# Identifying a crystal with a chosen c-axis phonon-limited resistivity at 300 K among crystals of space group P-3m1

The c-axis phonon-limited resistivity at 300 K is to be calculated, candidate by candidate, for 12 crystals of space group P-3m1 until one matches 72 μΩ cm within 1 μΩ cm. All runs use PBEsol in the unnamed code. Previous calculations provide the following values of Drude plasma energy for the candidates:

```
candidate  Drude plasma energy (eV)
ZrHf2CN2                        7.3
CuAgSb2                         7.1
Ag2AuSb                         7.7
Zr2TaC3                         5.1
Hf2TaC3                         5.2
TiNb2C3                         6.2
ZrHf2C2N                        5.3
Ti2TaC3                         5.2
InAg2Au                         8.0
Al2CuRu3                        4.7
HfNbC2                          4.6
NiAgSn2                         6.4
```

Among crystals of space group P-3m1, previous calculations indicate that those with a higher Drude plasma energy tend to have a lower c-axis phonon-limited resistivity at 300 K. The search uses this trend. We start with Al2CuRu3, which gives 33 μΩ cm. The result falls short of the target. We turn to HfNbC2, whose Drude plasma energy is lower at 4.6 eV, and obtain 72 μΩ cm. No further candidates need to be examined, since this crystal meets the tolerance.